Sought: a crystal, out of 11 crystals that contain niobium, whose elastic constant C11 is within 10.00 GPa of 514.96 GPa. Method: PET-OMat-S. Program: UPET. One candidate per run. Earlier calculations give the following values of the formation energy for the candidates.

| candidate | formation energy (eV/atom) |
|---|---|
| Hf3NbC4 (Pm-3m) | −0.9011 |
| Nb6InTl (Pm-3) | 0.1086 |
| Nb2Se8I (I422) | −0.5648 |
| Nb3Mn3Al2 (R3m) | −0.1330 |
| TaNb2VN4 (R3m) | −0.9516 |
| HfNbWC3 (P3m1) | −0.4790 |
| NbAlRhRu (P4mm) | −0.6078 |
| Ti4NbN5 (I4/m) | −1.6133 |
| NbCo6Si2Ge4 (P-6m2) | −0.3374 |
| NbCu (R-3m) | 0.2593 |
| TaNbCN (P-6) | −0.6966 |

Among crystals that contain niobium, a higher formation energy mostly goes with a lower elastic constant C11, according to earlier results. The choice of the next candidate follows this trend.

Starting with NbCu gives 156.01 GPa. Below target, so the next choice is Hf3NbC4, with a lower formation energy of −0.9011 eV/atom. It yields 524.88 GPa. With a deviation from 514.96 GPa inside the tolerance, this crystal is the one sought.